Calculations with PET-OMAD-S in UPET determine which share of Cl replaced by I brings the bulk modulus of NaCl (rock salt) to 21.44 GPa, within 0.50 GPa. Only the settings 0, 25, 75 and 100 % are accessible to the calculations.

Starting point: 0 %, with a result of 25.22 GPa.

The first run used the outermost setting and gave a value that is too high. Only settings on one side remain, so the next run uses 75 %. It gives 17.67 GPa.

Fitting a straight line to the last two results puts the target near 38 %. The run is made at 25 %, the nearest available setting, and gives 21.71 GPa.

The value is within the tolerance. The search ends.